### A worked example: pressure and the density of Ti2SnPbO6 (P4/mmm)

Here we search for one setting. What pressure brings the density of Ti2SnPbO6 (P4/mmm) to 7.30 g/cm³? We accept any result within 0.01 g/cm³. The runs use VASP with PBEsol. We can only run the calculation at a fixed set of settings. These are 0, 1.5, 3 and 4.5 GPa.

The first run is at 0 GPa. It gives 7.18 g/cm³. So far the value is too low. Since pressure raises the density, the search moves to 1.5 GPa. That run gives 7.24 g/cm³. Fit a straight line to the last two points. The target falls at roughly 3.0 GPa. So we run at 3 GPa, the nearest setting. We get 7.29 g/cm³. That meets the tolerance. No further runs are needed.